Which strain along the line at right angles to a shortest lattice vector under uniaxial stress brings the electron affinity of WMoS4 (single layer) to 4.22 eV, within 0.02 eV? Calculations with PBEsol in GPAW can answer this. Calculations can only be run at the following settings: 0, +1.5, +3 and +6 %.

At 0 %, the calculation gives 4.05 eV. Since the starting point was an extreme setting and the result was too low, the search can only move in one direction. The next candidate is +1.5 %, and it yields 4.14 eV. Linearly, the target would be reached at about +2.8 %. The nearest setting available is +3 %, and it yields 4.23 eV. With the result inside the tolerance, the search stops at this point.